The question is at which strain along [11-20] under uniaxial stress the basal-plane lattice thermal conductivity at 300 K of Li2ZrN2 (P-3m1) reaches 13.54 W/(m K), within 0.20 W/(m K), and PET-OMat-S calculations in UPET 0.3.1 are used to find it. Keep in mind that the available settings are limited to -1, 0, +1 and +2 %.

Starting at +2 %, the calculation yields 9.91 W/(m K). The first run used the setting at the very end of the range, and its result was too low, so the search continued with the settings on the only side left, beginning with 0 %. It gave 11.95 W/(m K). Drawing a straight line through the two most recent points puts the target near -1.6 %, so the next run is at -1 %, the closest setting available, and it yields 13.46 W/(m K). That meets the target within the tolerance, so we can stop here.